**Which of the crystals that contain ytterbium has the wanted maximum zone-centre phonon frequency without LO shift**

This entry searches 12 crystals that contain ytterbium for one with a maximum zone-centre phonon frequency without LO shift of 1499.34 cm⁻¹, within 40.00 cm⁻¹. Candidates are calculated one by one with PBEsol in VASP. Earlier calculations give the volume per atom of each candidate:

| candidate | volume per atom (Å³) |
|---|---|
| YbSi (Cmcm) | 22.330 |
| YbPd2Pb2 (I4/mmm) | 24.225 |
| YbYAl2O6 (P-3m1) | 11.431 |
| Yb2Ti2O7 (Fd-3m) | 11.175 |
| YbMg2Sb2 (P-3m1) | 27.435 |
| YbH2 (Pnma) | 10.699 |
| CaYb (Pmmn) | 38.909 |
| NaYbSe2 (R-3m) | 24.118 |
| NaYbTe2 (R-3m) | 29.843 |
| YbC6 (P6_3/mmc) | 9.997 |
| NaYbS2 (R-3m) | 21.262 |
| YbTe (rock salt) | 30.189 |

For crystals that contain ytterbium, earlier results indicate that the maximum zone-centre phonon frequency without LO shift is mostly lower where the volume per atom is larger. The search uses this to decide which candidate to try.

First candidate: YbSi, with 394.91 cm⁻¹. Below the target. A smaller volume per atom is needed, so YbC6 comes next, with 9.997 Å³. Its result is 1482.55 cm⁻¹. This crystal meets the target. Done.